We are given 11 crystals with the half-Heusler structure and wish to find one whose Fermi velocity lies within 0.4 ×10⁵ m/s of 12.7 ×10⁵ m/s. The Fermi velocity is computed for a single candidate at a time, with rSCAN in GPAW. The following table lists the volume per atom of the candidates, as found in earlier calculations.

```
candidate,volume per atom (Å³)
AlCuPt,15.57
ZnAlPt,17.10
ZnAlPd,16.98
ZnAlAu,18.17
NiMoSi,14.43
ZnAlCo,14.53
LuHgSn,26.68
NiReAs,14.75
LuCdSn,26.12
VNiSi,13.49
NiReP,13.66
```

For crystals with the half-Heusler structure, earlier results indicate that the Fermi velocity is mostly higher where the volume per atom is larger. We let this steer the search.

We begin with ZnAlPd, and its Fermi velocity is found to be 10.8 ×10⁵ m/s.

The result is below the target. The next candidate should have a larger volume per atom, and ZnAlAu, at 18.17 Å³, gives 12.5 ×10⁵ m/s.

That matches the target of 12.7 ×10⁵ m/s, so this crystal is the one sought.